Using MACE-MPA-0+D3(BJ) in MACE, I searched for the biaxial strain in the (001) plane at which Si2CN4 (Aea2) has an in-plane stress of 9.255 GPa, within 0.800 GPa. Only the settings -2.4, -1.2, +1.2 and +2.4 % are open to calculation here.

I started at +1.2 %, which gives 4.901 GPa. So far the value is too low. Since more stretching needs more tensile stress, I moved to +2.4 %, which gives 9.481 GPa. That result lies close enough to the target of 9.255 GPa, and the search stops after two runs. From an interpolation between the runs, I estimate that exactly 9.255 GPa is reached near +2.34 %.